Setting the film height of MoSeS (single layer) by biaxial strain in its plane

For MoSeS (single layer), the biaxial strain in its plane is varied until the film height lies within 0.006 Å of 3.227 Å. The film height at each setting is calculated with PET-MAD-S 1.6 in UPET. Runs are available only at 0, +1.5, +3 and +6 %.

At 0 %, the starting point, the result is 3.343 Å.

The starting run, at the edge of the range, returned a value above the target. This leaves settings on a single side. The run with +1.5 % follows and yields 3.310 Å.

A linear estimate from the last two runs puts the target near +5.3 %. The closest setting available is +6 %, and it yields 3.226 Å.

This meets the target of 3.227 Å within the allowed deviation. No further runs are needed.

All runs are collected in the following table, in the order of calculation.

```
strain (%)  height (Å)
0                3.343
1.5              3.310
6                3.226
```